We look for the pressure that gives KLaZr2Se6 (P4/mmm) a lattice parameter c of 10.201 Å, to within 0.010 Å. Each run is a PET-OMat-S calculation in UPET. Only a limited set of settings is available. It consists of 0, 1.5, 3, 4.5 and 6 GPa.

First try: 0 GPa. This gives 10.435 Å. We know that pressure usually shortens the lattice parameters. The current value is too high. This points to 3 GPa as the next setting. The result is 10.311 Å. The linear estimate from the last two runs is 5.7 GPa. Nearest to that is 6 GPa, which gives 10.204 Å. The result matches 10.201 Å within the tolerance. We stop here.